# Which biaxial strain in the (110) plane gives AlFe (CsCl type) the wanted in-plane stress

The question for AlFe (CsCl type) is which biaxial strain in the (110) plane gives an in-plane stress of 3.146 GPa within 0.700 GPa. Runs with MACE-MPA-0 in MACE 0.3.16 settle it. The setting can take the values -2, -1, +1 and +2 %, and runs at intermediate settings are not possible.

Starting from -1 %, the calculation returns -3.666 GPa. So far the result is too low. It is known that more stretching needs more tensile stress. This points to +1 % as the next setting, which yields 2.980 GPa. The result is close enough to 3.146 GPa, and no further runs are needed.